Target: a mean nearest-neighbour distance of 2.25 Å, within 0.01 Å. Candidates: 10 crystals that contain hafnium. Each is calculated with PBEsol in Quantum ESPRESSO 7.5, one at a time. Known values of the mean atomic mass for all candidates:

| candidate | structure | mean atomic mass (u) |
|---|---|---|
| HfTi2WO8 | Pmmm | 48.8 |
| ZrHf2GeO8 | Pmm2 | 54.1 |
| ZrHfC | R3m | 93.9 |
| Sr3HfGeO7 | I4mm | 52.2 |
| HfC | R3m | 95.3 |
| Hf3Ta2N5 | C2/m | 96.7 |
| SrHfO3 | I4/mcm | 62.8 |
| Zr2HfMoN4 | Cm | 64.1 |
| Hf4Al6CuAu | C2/m | 94.7 |
| HfTiNbGeO8 | P222 | 43.3 |

In earlier results for crystals that contain hafnium, mean atomic mass and mean nearest-neighbour distance mostly rise together. We pick candidates with this in mind.

The search begins with Hf4Al6CuAu. The calculated mean nearest-neighbour distance is 2.70 Å.

This is too high. A crystal with a lower mean atomic mass is next: HfTi2WO8, with 48.8 u. It gives 1.98 Å.

A straight line through the last two results puts the target at a mean atomic mass of about 66.0 u. Of those left, Zr2HfMoN4 is nearest, with 64.1 u. It gives 2.23 Å.

The result falls short of the target. We move to ZrHfC, with a higher mean atomic mass of 93.9 u, and get 2.26 Å.

ZrHfC satisfies the target with 2.26 Å. The search ends after four runs.